Which strain along [010] under uniaxial stress gives Ru2SiGe (P2_1) a volume per atom of 14.023 Å³, within 0.006 Å³? We address this with PBE calculations in the unnamed plane-wave code. Calculations are available only at -1.5, -0.75, 0, +0.75 and +1.5 %.

We start at 0 %. This gives 13.961 Å³.

The result to date is too low. The next step follows from the fact that stretching a crystal usually gives it more volume. Setting +1.5 % gives 14.021 Å³. It matches 14.023 Å³ within the tolerance. The search ends after two runs.